At what biaxial strain in the (0001) plane does the in-plane stress of GaAlAs2 (P3m1) reach -2.24 GPa, within 0.20 GPa? We answer this with GFN1-xTB calculations in tblite. Only a fixed set of settings can be run: -1.5, -0.75, +0.75 and +1.5 %.

First run: at -0.75 %, we get -1.02 GPa. With the value too high, we look to what we know: more stretching needs more tensile stress. This points to -1.5 %, which gives -2.13 GPa. That is within the tolerance, so the search stops here.